From a set of 11 crystals of three elements, a crystal with a shear modulus of 152 GPa (tolerance 3 GPa) is sought. The calculations are carried out with SevenNet-l3i5 in SevenNet, for one candidate at a time. Earlier calculations provide the mean nearest-neighbour distance for every candidate, as given in the following table.

```
candidate  structure  mean nearest-neighbour distance (Å)
Nb3Ga2W3         R32                               2.6157
GaRu6Sn        P-6m2                               2.7252
Cs2WCl6        Fm-3m                               2.7008
TaV3B4           P-1                               2.0268
Fe2CoNi         P2/m                               2.5064
NiCu5Sn2        Pmm2                               2.6184
ZrCo2Si6        Immm                               2.3876
AlNiAg           R3m                               2.5062
GaAlAs2        P-4m2                               2.4885
Zn3CuO4        Pm-3m                               2.1551
ZrGe3Sn4        P3m1                               2.6436
```

Previous results for crystals of three elements suggest that the shear modulus is mostly lower when the mean nearest-neighbour distance is larger, and the candidates are chosen accordingly.

1. The search begins with Nb3Ga2W3, for which the calculated shear modulus is 66 GPa.
2. Too low. The search turns to Zn3CuO4, whose mean nearest-neighbour distance of 2.1551 Å is smaller, and finds 54 GPa.
3. The calculation for Zn3CuO4 does not follow the rule of thumb, as the result moves away from the target. Other factors besides the mean nearest-neighbour distance therefore play a part, and further candidates are examined. With the value too low, TaV3B4 is chosen next for its smaller mean nearest-neighbour distance of 2.0268 Å. The calculation returns 153 GPa.

TaV3B4 meets the target, with 153 GPa, after three runs.